**Sn5Se3S2 (R-3m): strain along [100] under uniaxial stress required for a given volume per atom**

Task: find the strain along [100] under uniaxial stress that brings the volume per atom of Sn5Se3S2 (R-3m) to 26.883 Å³ (tolerance 0.020 Å³). Method: PBE, program: SIESTA. Admissible settings: -3, -2, -1 and 0 %. No intermediate values can be computed.

The first run, at 0 %, gives 27.209 Å³. With the value too high, the next setting is chosen on the side indicated by physics: stretching a crystal usually gives it more volume. This gives -2 %, with the result 26.992 Å³. The linear estimate from the last two runs is about -3.0 %. The next run is at the nearest setting, -3 %, and gives 26.894 Å³. The tolerance is met, so no further run is needed.

The following table gives all runs in chronological order.

```
strain (%)  volume per atom (Å³)
0                         27.209
-2                        26.992
-3                        26.894
```